**Search for a target ionisation energy among films that contain scandium**

The ionisation energy of 9 films that contain scandium is calculated one candidate at a time, with LDA in CP2K 2026.2, until one comes within 0.10 eV of 7.10 eV. Before these calculations, the structures had been relaxed with PBE.

The band gap of each candidate, known from earlier calculations, is listed in the following table.

| candidate | crystal structure | film | band gap (eV) |
|---|---|---|---|
| Sc3Al2N5(010) | Immm | 4.4 Å | 0.99 |
| ScAl2GaN4(110) | P4mm | 10.7 Å | 0.91 |
| Sc3AlN4(11-20) | R-3m | 7.8 Å | 0.15 |
| ScAlN2(11-20) | P3m1 | 5.0 Å | 1.69 |
| ScInCdO4(11-20) | R3m | 3.5 Å | 1.73 |
| Y2Sc2InN5(110) | I4/mmm | 4.7 Å | 0.32 |
| ScZnInO4(11-20) | R3m | 3.4 Å | 2.16 |
| ScInO3(100) | C2/m | 17.3 Å | 2.23 |
| Sc3GaN4(100) | I4/mmm | 4.5 Å | 1.23 |

In selecting candidates, use was made of the observation that films that contain scandium with a larger band gap mostly have a higher ionisation energy, according to earlier results.

The search begins with ScInCdO4(11-20), which gives 6.38 eV.

The value falls short of the target. The next candidate therefore has a larger band gap: ScZnInO4(11-20), at 2.16 eV, which gives 6.35 eV.

For ScZnInO4(11-20), the value departs from the target against the expected trend. This shows that other factors besides the band gap play a part. The search continues. To raise the result, a candidate with a larger band gap is selected: ScInO3(100) (2.23 eV), giving 7.10 eV.

As the result lies within the tolerance, the search ended with this crystal.